Which of 9 crystals that contain aluminium has a band gap of 4.8 eV, within 0.1 eV? Candidates were calculated one at a time with PBE in CP2K 2026.2. The structures used here came from an earlier relaxation with r2SCAN.

For all candidates the mean atomic mass was known in advance:

```
candidate    structure  mean atomic mass (u)
CaZrAl2O6       P4/mmm                  28.1
LaNbAlPbO6       F-43m                  56.2
Al2O3             C2/m                  20.4
Al12SbAs2P9         Cm                  36.4
AlIn2As3         I-4m2                  80.2
LuAlGa2O6           Cm                  43.7
Zr2NbAl9          C2/m                  43.2
Y2AlBN4             Cm                  34.0
Ti2AlW2C3         P3m1                  65.8
```

The choice was guided by earlier results for crystals that contain aluminium, in which a higher mean atomic mass mostly went with a smaller band gap.

For LaNbAlPbO6, the first candidate, the band gap came out as 0.0 eV. The value was below the target. A lower mean atomic mass was needed, and CaZrAl2O6, at 28.1 u, gave 1.8 eV. Being too low, the result pointed to a lower mean atomic mass. Al2O3 (20.4 u) was calculated next and gave 4.7 eV. This one fell within the tolerance and was taken as the result of the search for 4.8 eV.